Using MACE-MPA-0+D3(BJ) in MACE, we calculate the maximum zone-centre phonon frequency without LO shift of 10 crystals that contain indium one by one until one reaches 603 cm⁻¹, within 10 cm⁻¹. Previous calculations provide the bulk modulus of each candidate. They are listed in the table below.

```
candidate   structure  bulk modulus (GPa)
Ga4InP5           R3m                79.8
AlInO3            R3c               173.4
Al2InSbAs2       Imm2                65.7
YScInN3          Imm2               183.6
InSe         P6_3/mmc                29.9
In4SbAs2P        P3m1                55.6
In6Te2Se3S         Cm                22.8
Ga5InTe5Se         Cm                27.7
LaSc4InN6        C2/m               173.2
ScIn3O6            R3               162.9
```

Within crystals that contain indium, the maximum zone-centre phonon frequency without LO shift has mostly been higher where the bulk modulus is higher, according to earlier results. This rule, limited to crystals that contain indium, steers the choice of candidates.

1. We begin with Ga5InTe5Se. Its maximum zone-centre phonon frequency without LO shift comes out as 248 cm⁻¹.
2. Since the result lies below the target, we turn to a crystal with a higher bulk modulus. This is LaSc4InN6, at 173.2 GPa, and it gives 609 cm⁻¹.

This crystal is the one that was looked for, so the search ends here.